Screening crystals of space group P2 that contain oxygen for a particular minimum direct gap

Which of 10 crystals of space group P2 that contain oxygen has a minimum direct gap of 2.75 eV, within 0.20 eV? The minimum direct gap is calculated with LDA in GPAW 26.7.0, one candidate at a time. The geometries were not optimised in these calculations but taken from an earlier relaxation with PBEsol. The table below gives the known mean atomic mass of every candidate.

```json
[
  {"candidate": "SiGeO4", "mean atomic mass (u)": 27.45},
  {"candidate": "HfSiSnO6", "mean atomic mass (u)": 46.81},
  {"candidate": "HfTi2SnO8", "mean atomic mass (u)": 43.41},
  {"candidate": "HfSiO4", "mean atomic mass (u)": 45.10},
  {"candidate": "ZrHfSiO6", "mean atomic mass (u)": 43.75},
  {"candidate": "AuPTe2O8", "mean atomic mass (u)": 50.93},
  {"candidate": "AuBiTe2O8", "mean atomic mass (u)": 65.76},
  {"candidate": "ZnCdW2O8", "mean atomic mass (u)": 56.12},
  {"candidate": "AuSbTe2O8", "mean atomic mass (u)": 58.49},
  {"candidate": "MgZnW2O8", "mean atomic mass (u)": 48.78}
]
```

Among crystals of space group P2 that contain oxygen, previous calculations indicate that a higher mean atomic mass usually goes with a smaller minimum direct gap. This trend informs which candidate to examine next.

Beginning with HfTi2SnO8, the minimum direct gap is found to be 3.12 eV. The last result lies above the target, which points to a crystal with a higher mean atomic mass. HfSiO4, at 45.10 u, produces 4.56 eV. The outcome for HfSiO4 runs against the rule of thumb and takes the value away from the target. Other factors besides the mean atomic mass must play a part, and the search continues. Since the value is too high, the next candidate should have a higher mean atomic mass. ZnCdW2O8, with 56.12 u, gives 2.88 eV. This is the crystal the search was meant to find, and it took three runs to reach it.